The question is which biaxial strain in the (010) plane gives PtMo (Pmma) a volume per atom of 15.53 Å³, to within 0.04 Å³, and it is answered by r2SCAN calculations in the unnamed code. Calculations are available only at 0, +0.75, +1.5 and +2.25 %, so the answer has to be chosen from among these settings.

The search opens with a run at 0 %, which gives 15.13 Å³. As the value we have is too low, we use the fact that stretching a crystal usually gives it more volume to decide where to go next. This points to +0.75 %, for which the calculation gives 15.29 Å³. We are closer but not yet there, so the next run goes further, to +1.5 %, and gives 15.46 Å³. This moved towards the target but fell short, so we go further, to +2.25 %, and obtain 15.64 Å³. The target of 15.53 Å³ lies between the results for +1.5 % and +2.25 %, which are neighbouring settings, yet neither result is within the tolerance. The closer of the two is +1.5 %, with 15.46 Å³, and a straight line between the two results reaches the target at about +1.79 %.